## The ionisation energy of SnSe2 (single layer) as a function of biaxial strain in its plane

For SnSe2 (single layer), the ionisation energy depends on the biaxial strain in its plane. We look for the setting that gives 6.03 eV, within 0.02 eV, using PBE in VASP. The choice is restricted. Runs are possible at -1.5, 0, +1.5 and +3 %, and not at values in between.

Our first run is at +3 %. It yields 6.28 eV. The first setting tried was the outermost one available. The value it produced was too high. Only one direction is left open. The next run uses 0 % and returns 6.04 eV. That is close enough to 6.03 eV, and we can stop here.